Target density of states near the Fermi level of NbSF2 (P4/mmm): search over the biaxial strain in the (001) plane

We search for the biaxial strain in the (001) plane that gives NbSF2 (P4/mmm) a density of states near the Fermi level of 0.468 states/eV per atom within 0.005 states/eV per atom. The density of states near the Fermi level is calculated with revPBE in SIESTA 5.4.2. Only the settings -4.5, -3, -1.5 and 0 % are available for calculation.

A first calculation at -3 % gives 0.440 states/eV per atom. The value lies too low. To find which way to go, the next run is at 0 %, and it gives 0.505 states/eV per atom. A linear estimate from the last two runs places the target near -1.7 %. The run at -1.5 %, the nearest available setting, gives 0.471 states/eV per atom. The deviation from 0.468 states/eV per atom is within the tolerance. In total, the search took three runs.